### Finding a target Young's modulus among crystals that contain aluminium

This section describes a search among 10 crystals that contain aluminium for a Young's modulus of 124.5 GPa, allowing 4.0 GPa. Candidates are calculated one at a time with WC in GPAW. For each candidate, the formation energy is already known from earlier calculations, and we list it below.

\begin{tabular}{lr}
\hline
candidate & formation energy (eV/atom) \\
\hline
Al3P2N (P3m1) & -0.5967 \\
AlB2AsP2 (I-4m2) & -0.1819 \\
Al4As3P (Amm2) & -0.4872 \\
AlGaB2As4 (P-42m) & -0.0014 \\
AlGaTeSeS (Cc) & -0.6422 \\
Al2TeSeS (Cc) & -0.7829 \\
Al3AsP2 (I-4m2) & -0.5506 \\
Al3As2P (P3m1) & -0.4977 \\
LaAlGa (P-6m2) & -0.5876 \\
Al3AsP2 (P3m1) & -0.5495 \\
\hline
\end{tabular}

The search is guided by a trend seen in earlier results for crystals that contain aluminium, namely that those with a higher formation energy mostly also have a higher Young's modulus.

1. Starting with AlB2AsP2, we obtain a Young's modulus of 214.1 GPa.
2. This is too high, so the next candidate should have a lower formation energy. We take Al3P2N, with a formation energy of −0.5967 eV/atom, and obtain 123.1 GPa.

This crystal therefore meets the target of 124.5 GPa within the tolerance, and the search ends after two runs.